The target is a uniaxial stress of 0.54 GPa for SbAs3 (Pm). A deviation of up to 0.20 GPa is acceptable. We change the strain along [001] under uniaxial stress and calculate with PET-OMat-S in UPET 0.3.1. Only the following settings can be chosen for a run: -1.6, -0.8, +0.8 and +1.6 %.

Our starting point is -0.8 %. There the calculation gives -0.84 GPa. The current value is too low. Here the physics helps, since more stretching needs more tensile stress. The next setting is therefore +1.6 %. It gives 1.19 GPa.

From the last two runs, a linear estimate gives about +0.83 %. The nearest available setting is +0.8 %. It yields 0.56 GPa. That is what we wanted. The target of 0.54 GPa is reached within the tolerance, and the search ends after three runs.